Which pressure gives YSc2N3 (Immm) a lattice parameter b of 4.6333 Å, to within 0.0030 Å? This is determined by calculations with PBE in VASP 6.6.1. The choice of setting is restricted to 0, 2, 4, 6 and 8 GPa.

A first calculation at 4 GPa yields 4.6426 Å. Because pressure usually shortens the lattice parameters, a value that is too high calls for a move toward 8 GPa. That run gives 4.6120 Å. From the last two runs, a linear estimate gives roughly 5.2 GPa. The closest setting that can be used is 6 GPa. It yields 4.6270 Å. Result: no setting within tolerance. Best available is 6 GPa at 4.6270 Å. The target of 4.6333 Å falls between 4 GPa and 6 GPa, and a linear fit between them gives about 5.2 GPa.